### Search over biaxial strain in the (110) plane for a target volume per atom of Ti5C2N3 (I4/mmm)

Goal: a volume per atom of 9.34 Å³ (tolerance 0.01 Å³) for Ti5C2N3 (I4/mmm), by adjusting the biaxial strain in the (110) plane. Method: GFN1-xTB in tblite. The available settings are limited to -1, -0.5, 0, +0.5 and +1 %, and I have no runs at any other value.

Starting point: 0 %, result 9.46 Å³. The value so far is too high. Since stretching a crystal usually gives it more volume, I moved to −0.5 %, which gave 9.41 Å³. The linear estimate from the two latest runs is −1.20 %. Taking the nearest setting, −1 %, I obtained 9.35 Å³. The result lies within the tolerance of the target, so no further runs are needed.